Which of the crystals that contain selenium has the minimum direct gap we are after?

We have 13 crystals that contain selenium and want the one with a minimum direct gap of 0.586 eV, allowing 0.050 eV. The minimum direct gap is calculated with WC in FLEUR for one candidate at a time. The structures used here come from an earlier relaxation with r2SCAN. Before starting, here is the mean atomic mass of every candidate:

<table>
<tr><th>candidate</th><th>structure</th><th>mean atomic mass (u)</th></tr>
<tr><td>Pb2SeS</td><td>P4/nmm</td><td>131.4</td></tr>
<tr><td>CuBSe2</td><td>I-42d</td><td>58.1</td></tr>
<tr><td>Zn2SeS</td><td>P-4m2</td><td>60.4</td></tr>
<tr><td>Pb3Te2Se</td><td>P-3m1</td><td>159.3</td></tr>
<tr><td>Mg4TeSe3</td><td>Pm-3m</td><td>57.7</td></tr>
<tr><td>ZnPb3Se2S2</td><td>P3m1</td><td>113.6</td></tr>
<tr><td>Zn3HgSeS3</td><td>P3m1</td><td>71.5</td></tr>
<tr><td>GaAgSe2</td><td>I-42d</td><td>83.9</td></tr>
<tr><td>Ge6Te5Se</td><td>Cm</td><td>96.1</td></tr>
<tr><td>Li2Cu2TeSe</td><td>P4mm</td><td>57.9</td></tr>
<tr><td>Zn3CdSeS3</td><td>P3m1</td><td>60.5</td></tr>
<tr><td>PbSe</td><td>rock salt</td><td>143.1</td></tr>
<tr><td>Pb4Se3S</td><td>P4/mmm</td><td>137.2</td></tr>
</table>

Among crystals that contain selenium, earlier results show the minimum direct gap mostly falling as the mean atomic mass rises: a higher mean atomic mass usually means a smaller minimum direct gap. This guides the search. Our first run is for CuBSe2, which gives 1.376 eV. The result is above the target. We therefore pick a crystal with a higher mean atomic mass, ZnPb3Se2S2 (113.6 u), and get 1.592 eV. ZnPb3Se2S2 does not follow the rule of thumb and moves us away from the target. The mean atomic mass is only a rough guide, so we carry on. We need a lower result, which points to a higher mean atomic mass. Pb3Te2Se, with 159.3 u, gives 0.587 eV. This lies within the tolerance of the target, so we have found our crystal.